The search covers 8 films that contain iodine, with an ionisation energy of 4.92 eV, within 0.04 eV, as the aim. One candidate at a time is calculated with PBE+D3(BJ) in VASP 6.6.1. The crystal structures had been relaxed beforehand with PBEsol. The band gap of each candidate, known from earlier calculations, is listed below.

| candidate | crystal structure | film | band gap (eV) |
|---|---|---|---|
| AgAsPI(110) | Pmm2 | 5.5 Å | 0.37 |
| CsI(110) | CsCl type | 12.7 Å | 3.50 |
| NaI(110) | – | 11 Å, Na at the surface | 3.19 |
| Na3Ag2I5(110) | – | 11 Å, Ag at the surface | 1.81 |
| Hg2AsI(11-20) | R3m | 9.0 Å | 1.37 |
| BaSrPI(11-20) | R3m | 4.6 Å | 1.36 |
| BaIF(100) | P4/nmm | 11.5 Å | 3.63 |
| Cu5I2Cl3(110) | – | 9 Å, I at the surface | 0.87 |

Since earlier results for films that contain iodine mostly pair a larger band gap with a higher ionisation energy, the search is steered accordingly. Starting with BaSrPI(11-20), the result is 3.25 eV. Since the result is too low, BaIF(100) is taken next, with its larger band gap of 3.63 eV. It gives 5.12 eV. The last two results, joined by a straight line, point to a band gap of about 3.39 eV. Of the remaining crystals, CsI(110), with 3.50 eV, is closest and gives 4.93 eV. This crystal is therefore the one sought, found after three runs.